Here we search for the biaxial strain in the (0001) plane that gives GaInTeSe (P-3m1) a mean nearest-neighbour distance of 2.6254 Å, within 0.0010 Å, using PBE+D3(BJ) in GPAW. Only the settings -1, 0, +1 and +2 % are available for runs.

Start with 0 %: the result is 2.6342 Å.

The value is too high. Since stretching a crystal usually moves its atoms apart, the next setting to try is -1 %, which gives 2.6260 Å. The result is within the tolerance, so no more runs are needed. The search took two runs.